In this part I wanted to find out which of 8 crystals that contain tantalum has a density of 13.337 g/cm³, within 0.300 g/cm³. I calculated the density for one candidate at a time with optPBE-vdW in VASP. For every candidate the mean atomic mass was known beforehand, as shown in the table.

```
candidate    structure  mean atomic mass (u)
Ta3NbN2           P3m1                110.63
Ta3MoN2           P3m1                111.14
HfTaN2        P6_3/mmc                 96.86
KLiTa2O6         Fm-3m                 50.39
Ti2TaSi4Ge2       C222                 59.36
TiTa3N2           P3m1                103.12
TaNbS4              Pm                 67.02
Ta2N             P-31m                125.30
```

My choice was guided by a trend in earlier results for crystals that contain tantalum: those with a higher mean atomic mass mostly also have a higher density.

1. The first candidate I calculated was Ti2TaSi4Ge2, and its density came out as 6.490 g/cm³.
2. Since the result was below the target, I moved to a higher mean atomic mass and tried TiTa3N2 (103.12 u), which gave 12.815 g/cm³.
3. A linear estimate from the last two results pointed to a mean atomic mass of about 106.73 u. I picked Ta3NbN2, with 110.63 u, as the closest remaining crystal and obtained 13.399 g/cm³.

That meets the target of 13.337 g/cm³ within the tolerance, so this is the crystal I wanted, found after three runs.